Runs with PET-MAD-S 1.6 in UPET are made on 9 crystals with the rock-salt structure, one candidate at a time, to find one with a maximum zone-centre phonon frequency without LO shift of 269.7 cm⁻¹ to within 10.0 cm⁻¹. Earlier calculations give the following values of bulk modulus for the candidates.

```
candidate	bulk modulus (GPa)
NbGe	124
LiCl	35
ZrGe	116
InSe	52
AlN	230
SnP	72
LuN	166
TaC	256
HfC	220
```

Previous results suggest that, for crystals with the rock-salt structure, the maximum zone-centre phonon frequency without LO shift is mostly higher where the bulk modulus is higher. Candidates are picked with this in mind.

A first run on SnP returns a maximum zone-centre phonon frequency without LO shift of 68.9 cm⁻¹.

Too low. Moving to a higher bulk modulus, we try LuN (166 GPa), which gives 321.6 cm⁻¹.

Linear estimate from the last two results: a bulk modulus of about 147 GPa. The closest remaining candidate is NbGe, at 124 GPa, which gives 247.3 cm⁻¹.

Stopping here. The target was 269.7 cm⁻¹, and the results together with the guiding rule put the bulk modulus between 124 GPa and 166 GPa. No candidate still to be tried falls within that window. The nearest we got was NbGe's value of 247.3 cm⁻¹.